# Dependence of the mean nearest-neighbour distance of BaTiO3 (cubic perovskite) on biaxial strain in the (001) plane

For BaTiO3 (cubic perovskite), the biaxial strain in the (001) plane that gives a mean nearest-neighbour distance of 2.140 Å within 0.002 Å is determined with PET-MAD-S 1.6, using UPET. The available settings are limited to -2.4, -1.6, -0.8 and 0 %.

The initial calculation is performed at −0.8 % and yields 2.150 Å. The value obtained so far is too high. Since stretching a crystal usually moves its atoms apart, −2.4 % was run next, and 2.127 Å was obtained. By linear estimate, the target should be reached at about −1.50 %. The next run is therefore made at −1.6 %, which gives 2.139 Å. This is within the tolerance, and the search ends after three runs.